## Tuning the density of Sb4N3F3 (C2/m) by pressure

Using UPET and PET-MAD-S 1.6, a series of runs was performed on Sb4N3F3 (C2/m) to locate the pressure at which its density equals 7.270 g/cm³ within 0.050 g/cm³. Only the following settings can be computed: 0, 3, 6 and 12 GPa.

Starting at 0 GPa, the calculation returns 6.224 g/cm³. So far the value is too low. It is known that pressure raises the density. The search therefore continues with 6 GPa, and the result is 6.864 g/cm³. Fitting a straight line to the two most recent points suggests about 9.8 GPa. The closest setting that can be used is 12 GPa, where the result is 7.303 g/cm³. This agrees with the target of 7.270 g/cm³ within the tolerance, and the search ends after three runs.